This entry looks for an electronic permittivity of 6.7, to within 0.2, among 9 crystals that contain silicon, calculating one candidate at a time with PBEsol in the unnamed plane-wave code. Known minimum direct gaps of the candidates, taken from earlier calculations:

| candidate | structure | minimum direct gap (eV) |
|---|---|---|
| ZrSi4GeN8 | Pm | 2.642 |
| LiGaSiSe4 | I-4 | 2.715 |
| ZnSiO3 | Imm2 | 2.538 |
| Si13Ge | R3 | 1.319 |
| AlAgSiS4 | I-4 | 2.986 |
| SiPb2O4 | I4/mmm | 2.103 |
| SiO2 | P4_12_12 | 5.571 |
| CaSiF6 | Fm-3m | 7.525 |
| TiSiO4 | I-4m2 | 2.434 |

Guiding the choice: in earlier results for crystals that contain silicon, those with a larger minimum direct gap mostly had a lower electronic permittivity.

Starting with SiO2, the result is 2.3. Too low. Next is AlAgSiS4, which has a smaller minimum direct gap (2.986 eV), giving 5.7. A linear estimate from the last two results places the target near a minimum direct gap of 2.226 eV. The closest remaining candidate is SiPb2O4 (2.103 eV), which gives 6.8. Found it. This crystal meets the tolerance after three runs.